## Screening crystals that contain nitrogen for a target density

Using MACE-MPA-0 in MACE, candidates from 11 crystals that contain nitrogen are calculated in turn to find a density of 14.184 g/cm³, within 0.200 g/cm³. Candidates with their known mean atomic mass:

| candidate | structure | mean atomic mass (u) |
|---|---|---|
| Ga2AsN | R3m | 57.1 |
| Zr2Ti2CN3 | R-3m | 41.5 |
| YScAl2N4 | Cmmm | 30.5 |
| Ta2CN | Pmm2 | 97.0 |
| TiAlN2 | P4/nmm | 25.7 |
| CrRuWN3 | P3m1 | 63.2 |
| TiCrCN | Cm | 31.5 |
| YCN | C2/m | 38.3 |
| Sc3In2N5 | R-3m | 43.5 |
| Y2Sc4AlGa3In2N12 | C2 | 41.3 |
| Al7GaN8 | P4/mmm | 23.2 |

Among crystals that contain nitrogen, a higher mean atomic mass has mostly gone with a higher density in earlier results, so that guides which candidate to try. YScAl2N4 is calculated first and gives 4.535 g/cm³. That is below the target, so the next candidate should have a higher mean atomic mass: Ta2CN, whose mean atomic mass is 97.0 u. It gives 14.319 g/cm³. This is the crystal sought, and the search ends.